I looked for the share of Ca replaced by Pb at which the density of CaF2 (fluorite) hits 7.161 g/cm³ (tolerance 0.200 g/cm³), using optPBE-vdW in VASP. Runs are only available at 0, 25, 50, 75 and 100 %.

At 25 % the result is 4.437 g/cm³. That falls short, and the direction isn't clear from one run. At 0 % I get 3.099 g/cm³. The last two runs, joined by a straight line, put the target near 76 %. The closest available, 75 %, gives 6.653 g/cm³. That moved the right way but too little. At 100 % I get 7.553 g/cm³. 75 % and 100 % sit next to each other and their results straddle 7.161 g/cm³, but both fall outside the tolerance. The nearer one is 100 %, at 7.553 g/cm³. A linear estimate between them gives roughly 89 %.